Finding a crystal with a target formation energy among crystals of four elements

Out of 11 crystals of four elements, which one has a formation energy of −0.732 eV/atom, to within 0.080 eV/atom? I calculated the candidates one by one with PBE in VASP. Here is the mean atomic mass of every candidate, which is already available.

| candidate | structure | mean atomic mass (u) |
|---|---|---|
| CaZrSi2Sn2 | Imm2 | 70.82 |
| Ga3InSb3As | R3m | 95.52 |
| KMoAsCl2 | P-6m2 | 56.17 |
| MnFeNi4Pt2 | P-4m2 | 91.96 |
| GaBSbAs | P3m1 | 69.30 |
| Co2Ni2RuSi10 | Imm2 | 41.14 |
| Ca3Mg3FeP4 | P6_3mc | 33.90 |
| RbPrMnS4 | P2_1/c | 58.51 |
| NiPdBiSb | P3m1 | 123.96 |
| Ca2TaSnO6 | P4/mmm | 47.58 |
| LuNbN2F2 | P-4m2 | 55.65 |

Earlier results for crystals of four elements suggest that a higher mean atomic mass usually goes with a higher formation energy, and we use that to guide the choice. The first candidate, Co2Ni2RuSi10, gives −0.410 eV/atom. Too high, so the next choice is Ca3Mg3FeP4, whose mean atomic mass is lower at 33.90 u. The result is −0.744 eV/atom. This crystal matches the target within tolerance, which ends the search.